The aim is to find which of 13 crystals that contain titanium has a formation energy of -1.467 eV/atom, to within 0.100 eV/atom. The formation energy is calculated for one candidate at a time with r2SCAN in VASP.

Each candidate's mean nearest-neighbour distance is already known from earlier work and is given in the table below.

<table>
<tr><th>candidate</th><th>structure</th><th>mean nearest-neighbour distance (Å)</th></tr>
<tr><td>HfTiSe4</td><td>I4_1/amd</td><td>2.404</td></tr>
<tr><td>TiMoS4</td><td>Cmmm</td><td>2.369</td></tr>
<tr><td>SrTiZnNi2</td><td>Amm2</td><td>2.486</td></tr>
<tr><td>Ti4VC2N3</td><td>R3m</td><td>2.105</td></tr>
<tr><td>ZrTi2MoSi4</td><td>C2/m</td><td>2.517</td></tr>
<tr><td>Na4TiZn2SnSe6S2</td><td>Cm</td><td>2.520</td></tr>
<tr><td>Ba3HfTiO7</td><td>I4mm</td><td>2.203</td></tr>
<tr><td>La6TiVO12</td><td>P-62m</td><td>2.119</td></tr>
<tr><td>KScTi2O6</td><td>Pmm2</td><td>1.953</td></tr>
<tr><td>Zr2TiMoN2</td><td>Amm2</td><td>2.117</td></tr>
<tr><td>Ti4Co4NiRu</td><td>P4/mmm</td><td>2.516</td></tr>
<tr><td>TiNi3Ru3Mo</td><td>P4mm</td><td>2.562</td></tr>
<tr><td>CdTiO3</td><td>Pnma</td><td>2.028</td></tr>
</table>

Among crystals that contain titanium, a larger mean nearest-neighbour distance has mostly gone with a higher formation energy in earlier results. The search uses this to pick the next candidate.

1. Starting with Zr2TiMoN2, the result is -1.183 eV/atom.
2. As the result is too high, the search moves to a smaller mean nearest-neighbour distance, choosing Ti4VC2N3 (2.105 Å). This gives -1.490 eV/atom.

This crystal is therefore the one that was looked for, and no further candidates need checking.